## Finding the strain along [11-20] under uniaxial stress that gives SiSn (P-3m1) a chosen uniaxial stress

This part searches for a value of the strain along [11-20] under uniaxial stress that brings the uniaxial stress of SiSn (P-3m1) to -1.724 GPa. Results within 0.200 GPa count as a match. The method is SG4, and the program is VASP 6.6.1. The set of possible settings is -2, -1, +1 and +2 %, and no others can be run.

I started at +2 %. This gives 1.791 GPa. So far the result is too high. Since more stretching needs more tensile stress, the next setting should be +1 %. The run with +1 % gives 0.976 GPa. The last two runs define a straight line. This line reaches the target at roughly -2.3 %. The run at the nearest setting, -2 %, gives -2.119 GPa. The target is bracketed by the runs at -2 % and +1 %. A run in between, at -1 %, gives -1.037 GPa. The target of -1.724 GPa cannot be met with the available settings. It lies between the results of the neighbours -2 % and -1 %. Both results are outside the tolerance. The nearest is -2 %, at -2.119 GPa. The target would be reached at about -1.6 % on a straight line between them.